# Finding the biaxial strain in the (0001) plane that gives NbN (NiAs type) a target electron mean free path at 300 K

The aim of this search is to find the biaxial strain in the (0001) plane at which the electron mean free path at 300 K of NbN (NiAs type) reaches 15.6 nm, within 0.2 nm. Each run is a PBEsol calculation in the unnamed code. No run can be made at settings other than -1, 0, +1 and +2 %.

The search starts at +1 %, where the result is 14.5 nm. The value is too low. Since one run alone does not tell which direction raises it, a second run follows at -1 %, giving 16.3 nm. The last two results define a straight line that reaches the target at about -0.2 %. Since the closest setting available is 0 %, the next run uses it and gives 15.5 nm. That is close enough to the target of 15.6 nm, and the search stops after three runs.